For ZrSnPb2O6 (Amm2), the question is what biaxial strain in the (100) plane gives a minimum direct gap of 3.282 eV, within 0.020 eV. Runs at different settings were calculated in VASP 6.6.1 with r2SCAN. Only a fixed set of settings is available for the runs, namely -3, -2, -1 and 0 %.

At 0 %, the first calculation gives 2.962 eV.

Since the first result was too low and it came from the setting at the very end of the range, the search had to move in the only direction left. This led to -2 %, which gave 3.280 eV. This is within the tolerance of the target, so the search ends here.